The search covers 11 crystals of space group P3m1. The target is a maximum zone-centre phonon frequency without LO shift of 203.77 cm⁻¹ with a tolerance of 20.00 cm⁻¹, and each candidate is calculated singly with r2SCAN in the unnamed plane-wave code. For each candidate, earlier calculations provide the volume per atom. They are summarised below.

| candidate | volume per atom (Å³) |
|---|---|
| CdHg2Te2Se | 33.3 |
| GaAlSb2 | 29.1 |
| TaVC | 12.4 |
| LaScO3 | 13.9 |
| In6SbAs4P | 29.1 |
| Al3Ga3Sb5As | 28.0 |
| SiGe3 | 22.0 |
| Zn3Cd3Se2S4 | 23.5 |
| Al2Ga4Sb3As3 | 25.8 |
| Zn6Te3Se2S | 25.1 |
| In2SbAs | 31.8 |

For crystals of space group P3m1, the maximum zone-centre phonon frequency without LO shift has mostly decreased as the volume per atom increased in earlier results. The choice of the next candidate follows this pattern.

The calculation begins with Zn3Cd3Se2S4 and yields 332.38 cm⁻¹. The value exceeds the target, so the search moves to a larger volume per atom. The next candidate, In6SbAs4P, has 29.1 Å³. It yields 309.78 cm⁻¹. Since the result is too high, a candidate with a larger volume per atom is chosen. CdHg2Te2Se has a volume per atom of 33.3 Å³ and gives 157.16 cm⁻¹. Drawing a straight line through the two latest results gives a volume per atom of roughly 32.0 Å³. Among those left, In2SbAs lies nearest, at 31.8 Å³. It yields 203.65 cm⁻¹. This crystal meets the target of 203.77 cm⁻¹ within the tolerance. Four runs were needed in total.